Goal: a mean nearest-neighbour distance of 2.563 Å for WTeS (P-6m2), within 0.001 Å, by choosing the strain along [11-20] under uniaxial stress. Method: PBE+D3(BJ), run in GPAW. Only the settings 0, +1.2, +2.4 and +3.6 % are open to us.

The starting point is 0 %. There the value is 2.569 Å. The search starts at the edge of the range of settings. That first value is already too high. So every remaining candidate lies on one side. Next comes +1.2 %. The result is 2.566 Å.

Fitting a straight line to the last two runs gives about +2.4 %. So the next run is at +2.4 %. It gives 2.563 Å. So +2.4 % is the answer: it gives 2.563 Å. The search used three runs.